# Finding the biaxial strain in the (001) plane that gives V3MoSe8 (C2/m) a target density

For V3MoSe8 (C2/m), the density should come to 6.34 g/cm³, within 0.01 g/cm³. Calculations with PET-OMat-S in UPET determine the biaxial strain in the (001) plane needed. Calculations are available only at the following settings: -2.4, -1.6, -0.8 and 0 %.

The search begins at −1.6 %, with a result of 6.41 g/cm³.

So far the result is too high. It is known that stretching a crystal usually lowers its density. The search therefore continues with −0.8 % and obtains 6.34 g/cm³.

That falls within the tolerance, which ends the search. It took two runs in total.